At which biaxial strain in the (001) plane does Fe7Ni (Cmmm) reach a maximum atomic spin moment of 2.381 μB, within 0.006 μB? PBEsol calculations in GPAW 26.7.0 answer this. The calculations can be run at 0, +1.2, +2.4 and +3.6 % and at no other setting.

A first run at +2.4 % yields 2.428 μB. This is too high. To find the direction, a second run at 0 % gives 2.334 μB.

A straight line through the last two runs reaches the target near +1.2 %. The nearest available setting, +1.2 %, gives 2.383 μB. The result is close enough to 2.381 μB, so the search is complete after three runs.